This section determines the biaxial strain in the (100) plane required for SiGeSnN4 (Pm) to reach a volume per atom of 12.95 Å³ within 0.01 Å³. All runs were performed in VASP at the PBE level. Of all conceivable settings, runs are possible only at -1.5, -1, -0.5 and 0 %.

The search was started at -0.5 %, where a value of 13.04 Å³ was obtained. Because stretching a crystal usually gives it more volume, a result that is too high indicates on which side the next setting lies. -1.5 % was therefore run, giving 12.87 Å³. From a straight line through the last two points, the target is expected at approximately -1.03 %, so the nearest available setting, -1 %, was used next, giving 12.95 Å³. With this result inside the tolerance, the search was concluded after three runs.